**Selecting from crystals that contain beryllium by density of states near the Fermi level**

The aim is to find, among 9 crystals that contain beryllium, a crystal whose density of states near the Fermi level is 0.210 states/eV per atom within 0.020 states/eV per atom. Each candidate is calculated in turn with PBEsol in ABINIT. Earlier calculations supply the mean nearest-neighbour distance for all candidates, which are listed here.

| candidate | structure | mean nearest-neighbour distance (Å) |
|---|---|---|
| BePd | CsCl type | 2.423 |
| BeCuSn2As4 | I-4 | 2.358 |
| Be2HgP2 | P-3m1 | 2.314 |
| VBeFe2 | Heusler | 2.352 |
| BeSn2PbAs4 | I-4 | 2.438 |
| Be2Si | antifluorite | 2.278 |
| Ta2Be | I4/mcm | 2.509 |
| Be2PbP2 | P-3m1 | 2.370 |
| Be2Ge | antifluorite | 2.309 |

Among crystals that contain beryllium, a larger mean nearest-neighbour distance mostly goes with a higher density of states near the Fermi level, according to earlier results. The choice of candidate follows this. First up is Be2Si, with a result of 0.138 states/eV per atom. The value falls short, so the next candidate has a larger mean nearest-neighbour distance: Be2HgP2 (2.314 Å), giving 0.219 states/eV per atom. It is therefore the crystal that was sought, and no further candidates need checking.